For ScAgF4 (P4/mmm), the pressure is varied until the volume per atom is within 0.1 Å³ of 15.9 Å³. All runs use PBEsol in VASP 6.6.1. The permitted settings are 0, 4, 8 and 16 GPa. No other values can be requested.

At 0 GPa, the first calculation yields 16.9 Å³. The current value is too high. Since pressure lowers the volume per atom, the next setting is 8 GPa, which gives 15.1 Å³. The last two runs, joined by a straight line, give an estimate of 4.4 GPa. At 4 GPa, the nearest setting available, the result is 15.9 Å³. The result matches 15.9 Å³ within the tolerance. The search ends after three runs.